The question considered here is at which biaxial strain in the (100) plane the density of Ni3PdSi4 (Pm) reaches 6.27 g/cm³, to within 0.01 g/cm³. It is answered by calculations with PET-OMat-S in UPET. Calculations can be performed only at the following settings: -1, 0, +1 and +2 %.

The search begins at 0 %, where the value obtained is 6.37 g/cm³. At this stage the result is too high. It is known that stretching a crystal usually lowers its density, and the search therefore moves to +2 %, where the value is 6.25 g/cm³. The runs at 0 % and +2 % enclose the target. At +1 %, lying between these settings, the value is 6.31 g/cm³. For the neighbouring settings +1 % and +2 %, the results lie on either side of the target of 6.27 g/cm³. Neither is close enough to it. A linear estimate puts the target at about +1.7 %, and the closest of the available settings is +2 %, which gives 6.25 g/cm³.